**Which biaxial strain in the (0001) plane gives Fe5Si3 (P6_3/mcm) the wanted net spin moment per atom**

For Fe5Si3 (P6_3/mcm), we look for the biaxial strain in the (0001) plane at which the net spin moment per atom equals 1.012 μB to within 0.006 μB. Each run uses RPBE in SIESTA 5.4.2. The crystal structures had been relaxed with PBE before these calculations. Runs are possible only at -2, -1, 0, +1 and +2 %, so the answer is limited to these settings.

The search begins at 0 %, which gives 1.032 μB. Too high, but a single run does not tell us the direction. At +2 % the result is 1.070 μB. A linear estimate from the last two runs puts the target near -1.1 %. We run at -1 %, the closest available setting, and obtain 1.001 μB. Neither -1 % nor 0 % meets the tolerance, although the target of 1.012 μB lies between their results and the two settings are neighbours. The closest result is 1.001 μB, from -1 %. Drawing a straight line between both results gives about -0.6 % for the target.